## Finding the biaxial strain in the (0001) plane that gives TiAsCl (P3m1) a chosen band gap

Using VASP 6.6.1 with G0W0@PBEsol, we search for the biaxial strain in the (0001) plane at which TiAsCl (P3m1) reaches a band gap of 0.55 eV, within 0.02 eV. Before these calculations, the structures had been relaxed with another method, PBE+D3(BJ). Calculations are available only at the following settings: -1, -0.5, 0, +0.5 and +1 %.

At 0 %, the first calculation gives 0.72 eV. This lies above the target. To learn which way the value moves, we add a run at -0.5 %, and it gives 0.64 eV. From a straight line through the two most recent results, the target lies at about -1.06 %. So the next run is at -1 %, the nearest available setting. It gives 0.56 eV. The result lies within the tolerance, so no further runs are needed.